At what pressure does LaCuNCl (R3m) have a mean nearest-neighbour distance of 2.059 Å, to within 0.002 Å? I find out with calculations in GPAW, using PBE. The available settings are limited to 0, 1.5, 3 and 6 GPa. No other settings can be run.

A first calculation at 6 GPa yields 2.021 Å. The value so far is too low. Since pressure usually brings the atoms closer together, I move to 3 GPa, which gives 2.039 Å.

The linear estimate through the last two points is −0.3 GPa. Taking the nearest available setting, 0 GPa, I obtain 2.060 Å. This result lies close enough to 2.059 Å, and the search ends after three runs.